### Adjusting the biaxial strain in the (001) plane to set the volume per atom of HfTiTa2Si8 (Pm)

We seek the biaxial strain in the (001) plane at which HfTiTa2Si8 (Pm) has a volume per atom of 14.453 Å³, to within 0.030 Å³, and determine it with r2SCAN calculations in VASP. Calculations are available only at the following settings: -3.6, -2.4, -1.2 and 0 %.

The first run, at 0 %, gives 15.008 Å³. It helps here to recall that stretching a crystal usually gives it more volume. The value obtained so far is too high, so the next run uses −1.2 %, on the side this indicates, and yields 14.812 Å³. The last two runs, joined by a straight line, point to roughly −3.4 %. At −3.6 %, the nearest available setting, the result is 14.446 Å³. With this result inside the tolerance, the search is complete. It took three runs.

The following table summarizes the runs just described, listed in the order in which they were made.

```
strain (%),volume per atom (Å³)
0,15.008
-1.2,14.812
-3.6,14.446
```